## Tuning the band gap of MoS2 (P6_3/mmc) by biaxial strain in the (0001) plane

I wanted to find the biaxial strain in the (0001) plane at which MoS2 (P6_3/mmc) had a band gap of 1.41 eV, to within 0.02 eV, and ran HSE06 calculations in PySCF to find it. Before these runs, the structures had already been relaxed with PBE+D3(BJ). I was limited to runs at -3, -1.5, 0, +1.5 and +3 %, so no intermediate settings were tried.

At 0 %, the first result was 1.33 eV. The result fell short of the target, and I did not yet know which way to go, so I ran +3 % next to find out. It gave 0.95 eV.

The result moved the wrong way, so the next setting was -3 %, on the opposite side. It gave 1.42 eV. With 1.42 eV at -3 %, the target of 1.41 eV was met, after three runs. Between the runs, an interpolation put the exact value of 1.41 eV at around -2.67 %.